# Which of the crystals of two elements reaches a given density

Using MS1 in VASP 6.6.1, we work through 9 crystals of two elements, one at a time, in search of a density of 10.0 g/cm³ within 0.3 g/cm³.

The mean atomic mass of each candidate is already known and appears in the following table.

| candidate | structure | mean atomic mass (u) |
|---|---|---|
| MgS | NiAs type | 28.18 |
| Si9Ge | I-4 | 32.54 |
| BaSi2 | CdI2 type | 64.50 |
| Al5Mo | R-3c | 38.48 |
| Ir3Ge | I4/mcm | 162.32 |
| In2Ru | Fddd | 110.24 |
| MoP | Pnma | 63.46 |
| CoSn | P6/mmm | 88.82 |
| LiN3 | R-3m | 12.24 |

Earlier results establish a rule that holds for crystals of two elements: the mean atomic mass and the density mostly rise together. This rule steers the search.

We begin with BaSi2, which gives 4.2 g/cm³.

To bring the result up, we take a crystal with a higher mean atomic mass, namely In2Ru at 110.24 u. Its result is 10.1 g/cm³.

This crystal is the one the search looks for, so it ends here.